Using UPET with PET-OMAD-S, we determine the pressure at which the lattice parameter b of YScGa2N4 (Cm) comes to 3.104 Å, allowing a tolerance of 0.001 Å. Runs are limited to 0, 3, 6 and 9 GPa, and no intermediate settings are available.

A first calculation is made at 0 GPa and gives 3.118 Å. So far the value is too high. It is known that pressure usually shortens the lattice parameters. The search therefore moves to 3 GPa, which gives 3.113 Å.

A straight line through the last two runs reaches the target at about 8.4 GPa. The nearest available setting is 9 GPa, which gives 3.093 Å. Drawing a straight line through the two most recent points gives about 5.7 GPa for the target. The closest setting we can use is 6 GPa, and it yields 3.104 Å. This agrees with the target of 3.104 Å within the tolerance, and the search ends after four runs.

All runs mentioned in this section appear in the table that follows, arranged in the order of their execution.

| pressure (GPa) | b (Å) |
|---|---|
| 0 | 3.118 |
| 3 | 3.113 |
| 9 | 3.093 |
| 6 | 3.104 |